## Finding the biaxial strain in the (0001) plane that sets the density of Al4GaAs5 (R3m)

The target is a density of 3.93 g/cm³ for Al4GaAs5 (R3m), within 0.01 g/cm³. The setting to vary is the biaxial strain in the (0001) plane. Each run uses PET-MAD-S 1.6 in UPET 0.3.1. Runs are possible only at 0, +1.2, +2.4 and +3.6 %.

At +2.4 %, the first run gives 3.86 g/cm³.

So far the value is too low. Since stretching a crystal usually lowers its density, we move to +1.2 %. The result is 3.93 g/cm³.

This is within the tolerance. The search ends.